Among 8 crystals that contain sodium, we looked for one with a band gap of 5.9 eV, within 0.2 eV. The band gap was calculated with MS2 in GPAW 26.7.0, candidate by candidate. Before these calculations, the structures were relaxed with r2SCAN.

The table below lists the known mean atomic mass of each candidate.

```
candidate            mean atomic mass (u)
NaLiSc2Hf4O12 (Pm)                   51.3
NaAlGe (P4/nmm)                      40.9
NaGeNO (R3m)                         31.4
NaCNO (R3m)                          16.3
Na3ScBr4F2 (I4/mmm)                  47.2
NaAs2 (cubic Laves)                  57.6
NaNO3 (R-3c)                         17.0
NaCN (Pmmn)                          16.3
```

Among crystals that contain sodium, a higher mean atomic mass had mostly gone with a smaller band gap in earlier results. We used this to choose. The first candidate was Na3ScBr4F2. Its band gap came out as 4.1 eV. Too low. The next candidate needed a lower mean atomic mass. NaGeNO had 31.4 u and gave 0.7 eV. NaGeNO moved the result away from the target, contrary to the rule. Other things besides mean atomic mass mattered. The search went on. Since the result is below target, NaCN is chosen for its lower mean atomic mass of 16.3 u. It gives 5.8 eV. That was within the tolerance, so this crystal was the one sought. No more crystals were tried.